We have 8 crystals that contain boron. We want one with a band gap of 2.3 eV, give or take 0.1 eV. Each candidate is calculated in turn, using TPSS in VASP 6.6.1. A note on structures. These were relaxed with rev-vdW-DF2 before the calculations here. Each candidate's mean atomic mass is known in advance. The table gives it:

| candidate | mean atomic mass (u) |
|---|---|
| AlB4SbN4 (Cm) | 24.80 |
| BN (Fmm2) | 12.41 |
| AlB2N3 (Cmcm) | 15.10 |
| ScB2N3 (Cmcm) | 18.10 |
| InBN2 (R32) | 38.41 |
| B6AsN5 (Cm) | 17.48 |
| AlBN2 (P-6m2) | 16.45 |
| Al3B3As2N4 (P3m1) | 26.60 |

For crystals that contain boron, past results show a trend. When the mean atomic mass is higher, the band gap is mostly smaller. We let this guide the search. We start with AlB4SbN4. The result is 0.0 eV. To bring the value up, the next candidate has a lower mean atomic mass: BN (12.41 u). The result is 3.5 eV. Draw a straight line through the last two results. It puts the target at a mean atomic mass of about 16.66 u. Of the candidates left, AlBN2 comes nearest, at 16.45 u. It gives 2.3 eV. That is our crystal. In total we made three runs.